Among 11 films with (110) faces that contain calcium, one with a work function of 2.87 eV is wanted. Results within 0.07 eV count as a match. The work function comes from PBEsol calculations in GPAW, done for one candidate after another. We begin with known values. The following table gives the mean nearest-neighbour distance of each candidate from earlier calculations.

```
candidate         crystal structure                     film  mean nearest-neighbour distance (Å)
CaMg2Cd3Au6(110)                  –   7 Å, Mg at the surface                                2.850
CaBe2Ge2(110)                P4/nmm                    8.0 Å                                2.442
Ca5Mg2(110)                       –  14 Å, Mg at the surface                                3.431
Ba2Ca5(110)                       –  14 Å, Ba at the surface                                3.802
CaCdAu2(110)                      –   7 Å, Ca at the surface                                2.902
CaB6(110)                     Pm-3m                   11.7 Å                                1.847
CaCd3Ag2Au6(110)                  –   7 Å, Ag at the surface                                2.827
CaIn2Cd3Au6(110)                  –   7 Å, In at the surface                                2.901
BaCaSi4(110)                 C222_1                   19.5 Å                                2.630
CaLaCd2(110)                Heusler                    5.4 Å                                3.184
Ca(110)                           –  14 Å, Ca at the surface                                3.792
```

Among films with (110) faces that contain calcium, a larger mean nearest-neighbour distance mostly goes with a smaller work function. This is known from earlier results. It helps us choose the next candidate.

For the first run, I chose CaCdAu2(110). Its calculated work function is 3.62 eV. Since the value is too high, the search moves to a larger mean nearest-neighbour distance. The next candidate is Ca5Mg2(110), with 3.431 Å. It gives 3.37 eV. This is too high. The next choice is Ca(110), which has a larger mean nearest-neighbour distance of 3.792 Å. Its result is 2.83 eV. The target of 2.87 eV is met within the tolerance. The search over crystals took three runs.